The biaxial strain in the (010) plane at which the density of La2TiO5 (Pnma) attains 5.224 g/cm³, within 0.010 g/cm³, was located by means of SevenNet-0 calculations in SevenNet. Runs are available at -2, -1, 0, +1 and +2 % and at no other settings.

We began at 0 %, which yielded 5.350 g/cm³. It is known that stretching a crystal usually lowers its density. With the current value too high, the search moved to +1 %, where the result was 5.288 g/cm³. The last two results, joined by a straight line, point to about +2.0 %. A calculation at the nearest available setting, +2 %, gave 5.224 g/cm³. The result is within the tolerance, and no further runs were needed. In total the search took three runs.